At which biaxial strain in the (001) plane does Mg2C3 (Pnnm) have a density of 2.28 g/cm³? We accept a deviation of 0.01 g/cm³. The calculations use PBEsol in VASP. Pick the setting from this list: -2, -1, 0, +1 and +2 %. Other values cannot be run.

At 0 %, the first run gives 2.25 g/cm³. With −1 % we get 2.28 g/cm³. We chose this setting because the last value was too low and stretching a crystal usually lowers its density. We are close enough to 2.28 g/cm³ now, so we stop. In total we made two runs.